# Which of the crystals of space group Cmmm has the wanted shear modulus

One candidate at a time, PET-OMAD-S runs in UPET look for a crystal among 9 crystals of space group Cmmm with a shear modulus of 74.27 GPa, within 4.00 GPa. From earlier calculations, the candidates have the following volumes per atom:

```
candidate	volume per atom (Å³)
NbWO4	11.33
W2TeO9	15.22
W2MoS3O6	18.17
YGa2Pd	19.02
Ta2MoO8	13.74
Li5Mg3	19.89
VWO4	10.27
TiSi	14.10
TaWO4	11.32
```

Among crystals of space group Cmmm, those whose volume per atom is larger have mostly shown a lower shear modulus in earlier results. The search uses this as a guide.

The first candidate, W2TeO9, gives 103.57 GPa.

To come down, the next choice is W2MoS3O6, whose volume per atom of 18.17 Å³ is larger. It gives 74.30 GPa.

This crystal is the one the search was looking for.